The task is to find, among 15 crystals of three elements, the one with a minimum direct gap of 0.4 eV within 0.1 eV. Calculations with HSE06@PBE in GPAW 26.7.0 treat the candidates one by one. Before these calculations, a relaxation with rev-vdW-DF2 fixed the crystal structures.

The candidates and their known mean atomic masses are as follows.

| candidate | mean atomic mass (u) |
|---|---|
| W3MoS8 (P-6m2) | 75.33 |
| ZnGeO2 (Cm) | 42.50 |
| HgPbSe2 (P3m1) | 141.43 |
| Ge3SnBr8 (P-6m2) | 81.32 |
| CdSn3O4 (Cm) | 66.57 |
| Ge2BrN (Pmn2_1) | 59.79 |
| Lu2Ge2O5 (P-3m1) | 63.91 |
| WMoO6 (Amm2) | 46.97 |
| Sn3SO6 (Cmcm) | 48.42 |
| W2TeS3 (Pmn2_1) | 98.58 |
| WMo3O8 (P-6m2) | 49.97 |
| GePbO2 (P4/nmm) | 77.96 |
| Pb4TeSe3 (P4mm) | 149.16 |
| GeSn3S4 (Cm) | 69.62 |
| AlB3As4 (Pmm2) | 44.89 |

The search relies on a trend from earlier results for crystals of three elements: where the mean atomic mass is higher, the minimum direct gap is mostly smaller.

GePbO2 comes first and gives 2.4 eV. That is too high, so the next candidate has a higher mean atomic mass: Pb4TeSe3, with a mean atomic mass of 149.16 u. It gives 0.4 eV. The crystal therefore fits the target, which ends the search.